**A search of films with (110) faces that contain germanium for a prescribed surface energy**

The question considered here is which of 8 films with (110) faces that contain germanium has a surface energy of 1.59 J/m², within 0.03 J/m². The surface energy is calculated for one candidate at a time with PBEsol in Quantum ESPRESSO 7.5. The mean nearest-neighbour distance of each candidate, known from earlier calculations, is listed in the table below.

```
candidate        crystal structure    film  mean nearest-neighbour distance (Å)
ZnRu2Ge(110)                P4/mmm   4.2 Å                                 2.57
HfTiSi2Ge2(110)               F222   6.5 Å                                 2.48
LaNi2SiGe(110)                I4mm   8.2 Å                                 2.41
MoSiGe(110)                   I4mm   6.9 Å                                 2.56
TiWSi2Ge2(110)                F222   8.2 Å                                 2.52
Ge2N2O(110)                 Cmc2_1  19.7 Å                                 1.78
TiSiGe(110)                   F222   4.2 Å                                 2.50
Zn2GeO4(110)                 I-42d   5.0 Å                                 1.80
```

For films with (110) faces that contain germanium, previous results indicate that the surface energy is mostly higher where the mean nearest-neighbour distance is larger. The choice of the next candidate is based on this trend. For ZnRu2Ge(110), the first candidate, the calculation yields 1.96 J/m². Being too high, this result points to a crystal with a smaller mean nearest-neighbour distance. The choice falls on HfTiSi2Ge2(110) (2.48 Å), which yields 1.83 J/m². A smaller mean nearest-neighbour distance is called for, as the last value was too high. For LaNi2SiGe(110), with a mean nearest-neighbour distance of 2.41 Å, the calculation gives 1.50 J/m². The search ends without a match. From the results so far and the rule that guided the search, the wanted crystal should have a mean nearest-neighbour distance between 2.41 Å and 2.48 Å. None of the untried candidates falls in that range. The closest result was that of LaNi2SiGe(110), at 1.50 J/m².